## Target mean nearest-neighbour distance for TaNb2AsO10 (Pm): scan of pressure

The mean nearest-neighbour distance of TaNb2AsO10 (Pm) is to reach 1.819 Å within 0.001 Å. The pressure needed is found by calculations with PET-MAD-S 1.6 in UPET. Runs are possible only at 0, 4, 8, 12 and 16 GPa.

At 16 GPa the value is 1.808 Å.

The result is too low, and pressure usually brings the atoms closer together. The search therefore continues with 8 GPa, giving 1.819 Å. That matches 1.819 Å within tolerance, and the search stops here, after two runs.